Tuning the minimum direct gap of Li2O (antifluorite) by biaxial strain in the (110) plane

The aim is to find the biaxial strain in the (110) plane at which the minimum direct gap of Li2O (antifluorite) reaches 5.96 eV, within 0.02 eV. Calculations with r2SCAN+D3(BJ)-ATM in the unnamed plane-wave code answer this. The set of possible settings was limited to 0, +0.8, +1.6 and +2.4 %.

The first run, at 0 %, gives 6.35 eV. Since the first setting lies at one end of the range, a result that is too high leaves only one side open. The search moves to +1.6 %. This run gives 6.10 eV. A linear estimate from the last two points puts the target near +2.50 %. We run at +2.4 %, the closest setting available. The result is 5.97 eV. The result falls within the tolerance. In total, the search took three runs.